The aim is to find, among 11 crystals of space group P3m1, a crystal with a band gap of 0.7 eV within 0.1 eV. Candidates are calculated one after another with PBE in SIESTA. Before these calculations, all structures were relaxed with LDA.

Already available for all candidates is the mean atomic mass, shown in the table.

| candidate | mean atomic mass (u) |
|---|---|
| GaB2SbN2 | 40.19 |
| HfSi7C8 | 29.45 |
| AlInSbAs | 84.62 |
| TiSi7C8 | 21.28 |
| ScBiO3 | 60.39 |
| ZrSi5C6 | 25.31 |
| CdNiO2 | 50.78 |
| ScAl2BN4 | 20.72 |
| LaScO3 | 46.37 |
| HfMoCO | 75.61 |
| HfMoAsC | 90.34 |

Within crystals of space group P3m1, those with a higher mean atomic mass have mostly shown a smaller band gap in earlier results, and this guides the search.

First in line is CdNiO2, with a calculated value of 0.0 eV.

The value falls short of the target, so the next choice is GaB2SbN2, whose mean atomic mass is lower at 40.19 u. Its result is 0.0 eV.

Too low. A lower mean atomic mass should help, so ZrSi5C6 (25.31 u) comes next and yields 0.7 eV.

This is the crystal that was sought, and no further candidates need to be checked.